We search 15 crystals that contain selenium for one whose density equals 9.4 g/cm³ within 0.2 g/cm³. Each candidate requires a calculation with r2SCAN+D3(BJ), carried out in the unnamed plane-wave code. The following table gives the known mean atomic mass of every candidate.

| candidate | mean atomic mass (u) |
|---|---|
| ReSeS (P-6m2) | 99.08 |
| WMoSe3S (P3m1) | 91.46 |
| Sn3SeS5 (R3) | 66.16 |
| W2Mo2Te5Se3 (Pm) | 119.54 |
| PtWTe2Se2 (P3m1) | 132.01 |
| PtMoSeS3 (Pm) | 77.70 |
| Zr3HfSe8 (P-4m2) | 90.33 |
| CdSe (P3_221) | 95.69 |
| Sc5SbTe7Se2 (P3m1) | 93.18 |
| PtSe2 (CdI2 type) | 117.67 |
| GaAg2BSe3S (P1) | 70.66 |
| Zr4Se3S5 (P1) | 63.51 |
| Hf3Se5S (Cm) | 106.93 |
| AgAsSe2 (R-3m) | 85.18 |
| Nb2SeS3 (P3m1) | 60.16 |

In earlier results for crystals that contain selenium, the mean atomic mass and the density mostly rise together: a higher mean atomic mass goes with a higher density. This is used to select the next candidate. We begin with Nb2SeS3, which gives 4.9 g/cm³. The result falls short of the target. The next candidate therefore has a higher mean atomic mass: W2Mo2Te5Se3 (119.54 u), which gives 8.3 g/cm³. This is too low, so a crystal with a higher mean atomic mass is chosen next: PtWTe2Se2, with a mean atomic mass of 132.01 u. It gives 9.4 g/cm³. The result falls within the tolerance, and the search among the crystals stops here after three runs.